The aim of this search is to find the biaxial strain in the (001) plane at which the volume per atom of Si5SnC2 (Cm) reaches 17.159 Å³, within 0.070 Å³. The question is answered with PBE calculations in GPAW. The calculations are possible at the settings -3, -1.5, 0, +1.5 and +3 % and at no others.

Starting at +1.5 %, the calculation returns 16.972 Å³. Stretching a crystal usually gives it more volume, as is known from physics. With the current value too low, this fixes the side on which the next setting lies, and +3 % was therefore run. Its result was 17.301 Å³. Since the target of 17.159 Å³ falls between the results for +1.5 % and +3 %, and these are neighbouring settings, no setting in between is available to try. Neither result is within the tolerance, so the search stops here. The better of the two is +3 %, with 17.301 Å³, and interpolating linearly gives about +2.4 % as the point where the target would be met.